Problem: determine the pressure that gives Mg2Ge (antifluorite) a lattice parameter a of 6.2789 Å ± 0.0060 Å. Method: PET-OMAD-S, as run in UPET 0.3.1. For this question, the available settings are 0, 1, 2 and 3 GPa only.

At 1 GPa, the starting point, the result is 6.3173 Å. The value so far is too high. Since pressure usually shortens the lattice parameters, the next setting is 2 GPa, which gives 6.2813 Å. This agrees with the target of 6.2789 Å to within the tolerance, which ends the search after two runs.